Target: a lattice parameter a of 7.679 Å for Cs2S3 (Cmc2_1), give or take 0.006 Å. The setting to find is the share of S replaced by As. Calculations are done with PBEsol in GPAW 26.7.0. The available settings are 0, 5.56, 8.33 and 16.67 %. There are no runs at any other setting.

We start at 5.56 %. That gives 7.603 Å.

16.67 % next, since the result is too low and a single run shows no direction. It gives 7.677 Å. This lies within the tolerance of the target, and the search is done.